Suppose we need the transverse strain of La2MgTiO6 (P2_1/c) to be -0.411 %, within 0.050 %. We find the strain along [100] under uniaxial stress that achieves this by calculating with CHGNet 0.3.0 in the chgnet package at one setting after another. Keep in mind that the search is limited to the settings -1.6, -0.8, +0.8 and +1.6 %, because runs can only be carried out at these.

We begin at -1.6 % and obtain 0.613 %. The result so far is too high. Since a crystal that is stretched in one direction usually shrinks across it, the next setting should lie on the side that corrects this, so we ran +0.8 %, which gave -0.258 %. We are closer but not there yet. Continuing in the same direction to +1.6 %, we find -0.529 %. The target of -0.411 % falls between the results of the neighbouring settings +0.8 % and +1.6 %. Because neither result is within the tolerance and there is nothing in between to try, the search ends here. The closest result, -0.529 %, comes from +1.6 %. A straight-line estimate between the two gives about +1.25 %.